Searching oxygen-doped crystals for a given substitution energy

One of 12 oxygen-doped crystals is to be found whose substitution energy is -1.42 eV, to within 0.10 eV. r2SCAN calculations in VASP 6.6.1 treat one candidate at a time.

Known distances to the site's neighbours of the candidates, from earlier calculations:

| candidate | crystal structure | defect | mean distance to neighbours (Å) |
|---|---|---|---|
| HfMoCN | P3m1 | O-doped, cell of 36 atoms | 2.2791 |
| SrN2 | I4/mmm | O-doped, cell of 24 atoms | 1.4566 |
| ZrTiCN | R3m | O-doped, cell of 28 atoms | 2.3086 |
| ZnS | zinc blende | O-doped, cell of 32 atoms | 2.0460 |
| Hf2SiC | Imm2 | O-doped, cell of 32 atoms | 2.1470 |
| SrHfB2C2 | P-3m1 | O-doped, cell of 24 atoms | 1.9863 |
| SnS2 | – | O-doped, sheet, cell of 36 atoms | 2.1576 |
| HfTi3N4 | R-3m | O-doped, cell of 32 atoms | 2.2594 |
| AlF3 | R-3c | O-doped, cell of 32 atoms | 1.8495 |
| TiMoN2 | P-3m1 | O-doped, cell of 36 atoms | 2.2039 |
| Si3Ge3N8 | Imm2 | O-doped, cell of 28 atoms | 2.0214 |
| Si3N4 | P6_3/m | O-doped, cell of 28 atoms | 1.8088 |

Earlier results for oxygen-doped crystals show that those with a larger distance to the site's neighbours mostly have a lower substitution energy. This guides the choice. The search starts with O-doped AlF3, which gives 3.76 eV. The result is above the target. A larger distance to the site's neighbours is needed, so O-doped HfMoCN (2.2791 Å) comes next and gives -1.84 eV. The last two results give a linear estimate of about 2.2469 Å for the distance to the site's neighbours. Among the rest, O-doped HfTi3N4 (2.2594 Å) is nearest. It gives -1.36 eV. That is the crystal we were looking for, found after three runs.